## Adjusting pressure to obtain a given minimum direct gap for NaCNO (R3m)

The question is at which pressure the minimum direct gap of NaCNO (R3m) reaches 6.269 eV, within 0.020 eV. I answer it with HSE06@PBE calculations in GPAW. I took the crystal structures from a previous relaxation with r2SCAN. The set of settings I can compute is fixed to 0, 2.5, 5 and 7.5 GPa, and no other setting can be checked.

I begin with a run at 2.5 GPa and obtain 6.237 eV. The value is too low, but I do not yet know the direction. At 0 GPa, I obtain 6.132 eV. The last step went the wrong way, so I go to 5 GPa, on the other side. It gives 6.312 eV. No available setting meets the tolerance. The target of 6.269 eV lies between the results for 2.5 GPa and 5 GPa, which are neighbouring settings, but neither result is close enough. The closer of the two is 2.5 GPa, at 6.237 eV. A straight line between the two results reaches 6.269 eV at about 3.6 GPa.